Selecting among crystals with the half-Heusler structure that contain antimony by effective electron mass

Among 10 crystals with the half-Heusler structure that contain antimony, the task is to find one with an effective electron mass of 0.368 mₑ, within 0.060 mₑ. The effective electron mass is calculated with PBEsol in Quantum ESPRESSO, one candidate at a time.

The table below lists the minimum direct gap of every candidate, taken from earlier calculations.

| candidate | minimum direct gap (eV) |
|---|---|
| ZrIrSb | 1.80 |
| NbFeSb | 1.22 |
| ScPtSb | 0.89 |
| YPtSb | 0.34 |
| TaFeSb | 1.54 |
| TiCoSb | 1.81 |
| TiIrSb | 1.73 |
| YNiSb | 1.27 |
| NaSrSb | 1.65 |
| ZrCoSb | 1.77 |

Since earlier results for crystals with the half-Heusler structure that contain antimony mostly pair a larger minimum direct gap with a larger effective electron mass, the minimum direct gap of each candidate serves as a guide to its effective electron mass.

1. The first candidate is TiIrSb, and its effective electron mass comes out at 0.625 mₑ.
2. The result is above the target. We therefore move to a crystal with a smaller minimum direct gap, namely TaFeSb (1.54 eV), which gives 0.337 mₑ.

That value is close enough to 0.368 mₑ, so this crystal is the one sought, found after two runs.